The aim is to find the biaxial strain in the (110) plane at which MnSe (I-4m2) has a mean nearest-neighbour distance of 2.4037 Å, within 0.0006 Å. Method: LDA in GPAW 26.7.0. Runs are possible only at the following settings: -2, -1, 0, +1 and +2 %.

A run at 0 % yields 2.4087 Å.

The value so far is too high. Since stretching a crystal usually moves its atoms apart, the next setting is -2 %. It gives 2.4026 Å.

The target lies between the results at -2 % and 0 %. The next run, at -1 % between them, gives 2.4056 Å.

No setting meets the target. -2 % and -1 % are neighbours, and the target lies between their results, but neither is within the tolerance. The closest is -2 %, with 2.4026 Å. A straight line between the two results reaches 2.4037 Å at about -1.6 %.